Sought: the biaxial strain in the (001) plane that brings the maximum zone-centre phonon frequency without LO shift of GaInAs2 (P-4m2) to 167.5 cm⁻¹, within 0.5 cm⁻¹. Each run uses CHGNet 0.3.0 in the chgnet package. Runs are restricted to -0.8, 0, +0.8 and +1.6 %, and the search is confined to these settings.

The first run, at 0 %, gives 169.4 cm⁻¹. Since the result is too high and a single run says nothing about direction, +0.8 % is tried next. The result is 167.7 cm⁻¹. Since the result is within the tolerance, the search ends.